## SnSiO4 (Pmma): finding the right pressure for a target density

So for SnSiO4 (Pmma), we're looking for the pressure where the density comes out at 2.67 g/cm³, within 0.01 g/cm³. The runs are r2SCAN, done in VASP. We can't pick any setting we like. We can run at 0, 1.5, 3, 4.5 and 6 GPa, and only there.

First run: 6 GPa. Result: 2.77 g/cm³. The last value was too high. We know pressure raises the density. That tells us the side to search. 4.5 GPa is next, and it gives 2.74 g/cm³. Draw a straight line through the last two runs. It hits the target at about 1.0 GPa. The nearest setting we can use is 1.5 GPa. There we get 2.67 g/cm³. Close enough to 2.67 g/cm³. We can stop.